Calculations with PBEsol in the unnamed plane-wave code are used to find the strain along [111] under uniaxial stress at which Cu (fcc) has a density of 9.22 g/cm³, to within 0.01 g/cm³. Calculations are available for 0, +1, +2 and +3 % only.

The search is started at 0 %, which gives 9.34 g/cm³. The result is too high, and stretching a crystal usually lowers its density. The next setting is therefore +2 %, for which 9.24 g/cm³ is obtained. The setting is moved on in the same direction to +3 %, as the last step was too short. The result is 9.19 g/cm³. No available setting gives a value within the tolerance. The target of 9.22 g/cm³ lies between the results for +2 % and +3 %, which are neighbours. Of these, +2 % is closer, at 9.24 g/cm³, and a linear estimate places the target at about +2.4 %.